The task: find, among 9 films that contain fluorine, a crystal whose ionisation energy equals 3.27 eV to within 0.20 eV. HSE06@PBE calculations in GPAW handle one candidate at a time. Before these calculations, PBE relaxes the crystal structures.

For each candidate, the table gives the band gap known from earlier calculations.

```
candidate       crystal structure                    film  band gap (eV)
KF(001)                         –  14 Å, K at the surface           7.11
CsSbF6(11-20)                 R-3                  12.2 Å           7.40
CsRbGeF6(110)               F-43m                   9.5 Å           8.11
RbKGeF6(11-20)               P3m1                   5.9 Å           7.66
LiHF2(11-20)                 R-3m                   6.1 Å           9.66
Ca2NF(11-20)                 R-3m                   3.5 Å           1.60
CsBiF6(11-20)                 R-3                   8.2 Å           5.19
Mg2HF3(100)                     –   9 Å, H at the surface           5.67
Al4As3F3(010)                  Cm                   5.9 Å           1.92
```

Earlier results for films that contain fluorine show that those with a larger band gap mostly have a higher ionisation energy. We use this to guide the choice. The first candidate is CsSbF6(11-20), and its ionisation energy comes out as 11.31 eV. The result exceeds the target. Next comes Ca2NF(11-20), whose band gap is smaller at 1.60 eV, and it yields 3.29 eV. The result satisfies the target 3.27 eV, so the search ends here. It takes two runs.